# Which strain along [100] under uniaxial stress gives BaCaZr2O6 (Imm2) the wanted mean nearest-neighbour distance

The aim was to find the strain along [100] under uniaxial stress at which the mean nearest-neighbour distance of BaCaZr2O6 (Imm2) reached 2.183 Å, within 0.001 Å. Calculations with PBE in VASP were used. Runs were possible only at -2.25, -1.5, -0.75 and 0 %.

A first calculation at 0 % returned 2.191 Å. The value so far was too high. Since stretching a crystal usually moves its atoms apart, the next run used -1.5 %, which gave 2.187 Å. The value approached the target without reaching it, so -2.25 % was tried next. It returned 2.183 Å. The result fell inside the tolerance, so no further runs were made. The search took three runs.